# Which biaxial strain in the (001) plane brings Na5AuSO2 (P4/mmm) to the set band gap

Goal: find the biaxial strain in the (001) plane at which the band gap of Na5AuSO2 (P4/mmm) reaches 2.036 eV, within 0.005 eV. Calculations with PBE in VASP 6.6.1 answer this. We can run at -2.4, -1.6, -0.8 and 0 %, nothing in between.

At 0 % the result is 1.974 eV.

Since the first run was at the end of the range and already came out too low, the search can move in one direction only. -0.8 % gives 2.006 eV.

A straight line through the last two runs reaches the target at about -1.55 %. The nearest available setting is -1.6 %, which gives 2.036 eV.

Close enough to 2.036 eV, and the search stops here.